At which biaxial strain in the (001) plane does the band gap of K2TaNbO6 (P4mm) come to 1.94 eV, within 0.01 eV? I answered this with r2SCAN calculations in VASP 6.6.1. Runs can be done at -2, -1, 0, +1 and +2 % and at no other setting.

The first run, at 0 %, gave 2.00 eV. The result lies above the target, but one run says nothing about the direction, so I added a run at +1 %. That gave 1.94 eV. Since this lies within the tolerance, no further runs were needed. The search took two runs in total.